Finding a crystal with a wanted minimum direct gap among films that contain strontium

A minimum direct gap of 1.123 eV, within 0.100 eV, is wanted from one of 13 films that contain strontium. Calculations with r2SCAN in the unnamed code test the candidates one after another. We already know the mean nearest-neighbour distances from earlier calculations. They are:

```
candidate          crystal structure                     film  mean nearest-neighbour distance (Å)
SrCaSb(100)                   I4/mmm                    9.7 Å                                 3.24
Sr2TiSnO6(100)                  I4/m                    5.6 Å                                 2.01
Sr2Au2AsP(11-20)               P-6m2                    4.4 Å                                 2.64
SrZrTiPbO6(100)                  I-4                    5.7 Å                                 1.98
SrSnS2(010)                   P2_1/c                   11.7 Å                                 2.68
Sr2SO3(100)                        –   10 Å, S at the surface                                 1.91
Sr2NF(001)                         –   13 Å, F at the surface                                 2.56
SrHfO3(001)                     Pnma                   11.5 Å                                 2.11
SrSO3(010)                    P2_1/m                   15.7 Å                                 1.74
BaSrO2(11-20)                   R-3m                    7.6 Å                                 2.40
SrTiO3(100)                   I4/mcm                   11.1 Å                                 1.99
Sr2ZnCu2S2O2(100)             I4/mmm                    6.0 Å                                 2.24
Sr10N5Cl2F3(001)                   –  13 Å, Cl at the surface                                 2.57
```

Earlier results on films that contain strontium show mean nearest-neighbour distance and minimum direct gap moving in opposite directions in most cases. So a larger mean nearest-neighbour distance points to a smaller minimum direct gap. We start with SrHfO3(001), which gives 4.264 eV. The result exceeds the target, so a larger mean nearest-neighbour distance is needed. SrCaSb(100) has 3.24 Å and gives 0.198 eV. Since the value is too low, the next candidate has a smaller mean nearest-neighbour distance. That is Sr2Au2AsP(11-20), with 2.64 Å. Its result is 1.006 eV. With a straight line through the last two results, we expect the target near a mean nearest-neighbour distance of 2.55 Å. We take Sr2NF(001) (2.56 Å) and get 1.174 eV. This is the crystal we looked for.